Using r2SCAN in GPAW 26.7.0, we compute the effective hole mass of 12 crystals that contain arsenic one by one until a candidate reaches 0.186 mₑ within 0.010 mₑ. For each candidate, the band gap is known from earlier calculations, as the following table shows.

```json
[
  {"candidate": "AlGa2In2SbAs4 (Cm)", "band gap (eV)": 0.6},
  {"candidate": "Al3AsP2 (P3m1)", "band gap (eV)": 1.7},
  {"candidate": "BeGeAs2 (I-42d)", "band gap (eV)": 0.9},
  {"candidate": "Al2AgAsSe2 (I-4m2)", "band gap (eV)": 1.4},
  {"candidate": "Al2BiAs (P-4m2)", "band gap (eV)": 0.6},
  {"candidate": "In4AsP3 (Cm)", "band gap (eV)": 0.8},
  {"candidate": "GaB3As4 (P-43m)", "band gap (eV)": 0.7},
  {"candidate": "Al3Sb2As (I-4m2)", "band gap (eV)": 1.4},
  {"candidate": "Sr2CaAsBr3 (P4/mmm)", "band gap (eV)": 1.8},
  {"candidate": "Al2GaBAs4 (Pmm2)", "band gap (eV)": 1.1},
  {"candidate": "Al3GaIn2Sb2As4 (Cm)", "band gap (eV)": 1.0},
  {"candidate": "Ga3In2As5 (Cm)", "band gap (eV)": 0.5}
]
```

We select candidates using earlier results for crystals that contain arsenic, in which a larger band gap mostly accompanies a larger effective hole mass.

For Al3AsP2, the first candidate, the calculation gives 0.334 mₑ. The result lies above the target, which points to Al2GaBAs4 with its smaller band gap of 1.1 eV. It yields 0.221 mₑ. A straight line through the last two results puts the target at a band gap of about 0.9 eV. Of the remaining candidates, BeGeAs2 comes closest (0.9 eV) and gives 0.189 mₑ. This crystal fulfils the criterion, which concludes the search.